**Matching a target volume per atom among crystals of space group Cm**

This search looked for a crystal among 16 crystals of space group Cm whose volume per atom came to 28.438 Å³ within 0.700 Å³, calculating each candidate in turn with PBEsol in VASP.

The known values of mean atomic mass for the candidates were:

| candidate | mean atomic mass (u) |
|---|---|
| Hg5PbSe3S3 | 128.60 |
| Zn3Cd2SeS4 | 62.82 |
| HfTiNbVSi8 | 49.57 |
| MgZn6CdO8 | 41.06 |
| KNa3Ag8S6 | 64.63 |
| AlIn4As4P | 81.69 |
| ZrHfMo2N4 | 64.71 |
| In3Cu5O4 | 60.52 |
| AlMoB3 | 31.07 |
| Al4GaSb5 | 78.65 |
| TaNbMo3 | 112.34 |
| Zn2SO | 44.70 |
| Hg3PbTe2Se2 | 152.76 |
| TaVN | 81.97 |
| Al4In2SbAs3P2 | 62.17 |
| Nb2W2As3P5 | 77.76 |

In earlier results for crystals of space group Cm, those with a higher mean atomic mass had mostly shown a larger volume per atom. The candidates were selected on this basis.

The first candidate, TaVN, gave a volume per atom of 11.750 Å³. Since the value was below the target, the search moved to a higher mean atomic mass with Hg3PbTe2Se2, at 152.76 u, which gave 33.133 Å³. A straight line through the last two results put the target at a mean atomic mass of about 137.22 u. Of the remaining candidates, Hg5PbSe3S3 (128.60 u) came nearest and gave 28.203 Å³. This was the crystal that had been looked for, and the search ended.